# A chosen maximum zone-centre phonon frequency without LO shift sought among crystals that contain phosphorus

The question was which of 10 crystals that contain phosphorus has a maximum zone-centre phonon frequency without LO shift of 970.2 cm⁻¹, within 10.0 cm⁻¹. The maximum zone-centre phonon frequency without LO shift was calculated with PBE in the unnamed plane-wave code, for one candidate at a time.

The table below gives the mean nearest-neighbour distance for each candidate, as obtained in earlier calculations.

```
candidate      structure  mean nearest-neighbour distance (Å)
SrHgPCl             Pmm2                                 2.75
TaSbP4O10             Pc                                 1.67
Al2AsP              R-3m                                 2.57
Mn3GaP             Pm-3m                                 2.37
K3PSe2S2            Fmm2                                 2.53
In4As3P             Cmm2                                 2.63
ZnCdP4              F222                                 2.33
Al4In4Sb3AsP4        R3m                                 2.49
In2SbP             P-4m2                                 2.68
Nb4PC2S            P-6m2                                 2.31
```

The candidates were chosen with the help of earlier results for crystals that contain phosphorus, in which a larger mean nearest-neighbour distance mostly goes together with a lower maximum zone-centre phonon frequency without LO shift. The first candidate taken was SrHgPCl, and its maximum zone-centre phonon frequency without LO shift came out as 339.8 cm⁻¹. Too low a result was obtained, and the next candidate, TaSbP4O10, was picked for its smaller mean nearest-neighbour distance of 1.67 Å. Its result is 971.4 cm⁻¹. This lies within the tolerance, and the search was stopped after two runs, with this crystal as the result.